This search covers 9 crystals of space group P3m1 that contain phosphorus. The aim is a formation energy of -0.170 eV/atom, within 0.020 eV/atom, calculated with PBE in VASP, one crystal after another.

The mean atomic mass is already known for every candidate:

```
candidate,mean atomic mass (u)
AlIn2SbP2,73.4
CoNiPI,68.9
In3SbAsP,95.4
Al2GaBP4,32.3
K2Mg2SbP,46.6
In3SbP2,88.0
TaWPC,101.9
In4SbP3,84.2
Al3PN4,21.0
```

Among crystals of space group P3m1 that contain phosphorus, a higher mean atomic mass mostly goes with a higher formation energy, according to earlier results. The search uses this to pick candidates. In3SbP2 goes first, with a formation energy of -0.144 eV/atom. Above target, so a lower mean atomic mass is next: In4SbP3 (84.2 u) gives -0.156 eV/atom. That settles it. This crystal is the one sought, found after two runs.